Among 9 crystals of space group P3m1 that contain molybdenum, the aim was to find one with a bulk modulus of 171 GPa, within 4 GPa. Each candidate was calculated separately with PET-OMat-S in UPET 0.3.1.

Before the search, the mean nearest-neighbour distance of each candidate was collected from earlier calculations:

| candidate | mean nearest-neighbour distance (Å) |
|---|---|
| Zr2Fe8WMo | 2.529 |
| HfTiMoN3 | 2.168 |
| TiTaMo | 2.732 |
| Ti2Fe8WMo | 2.456 |
| CoNiMo | 2.542 |
| Ta2NbMoP4 | 2.517 |
| Zr2NbMo3N6 | 2.183 |
| MoSi3C4 | 1.909 |
| Hf2Fe8WMo | 2.509 |

Earlier results showed a trend for crystals of space group P3m1 that contain molybdenum: those with a larger mean nearest-neighbour distance mostly had a lower bulk modulus. This guided which candidate was tried.

I started with MoSi3C4, which gave 205 GPa. The value was too high. The next candidate therefore had a larger mean nearest-neighbour distance: Zr2NbMo3N6, with 2.183 Å, which gave 259 GPa. Contrary to the rule of thumb, the result for Zr2NbMo3N6 was further from the target. So the mean nearest-neighbour distance was not all that counted, and I carried on with the search. Because the result was too high, the search turned to a larger mean nearest-neighbour distance. CoNiMo, with a mean nearest-neighbour distance of 2.542 Å, gave 194 GPa. The last two results, joined by a straight line, pointed to a mean nearest-neighbour distance of about 2.669 Å. The next candidate was therefore TiTaMo, with 2.732 Å, and it gave 173 GPa. This identified the crystal that had been sought, so no more candidates were checked.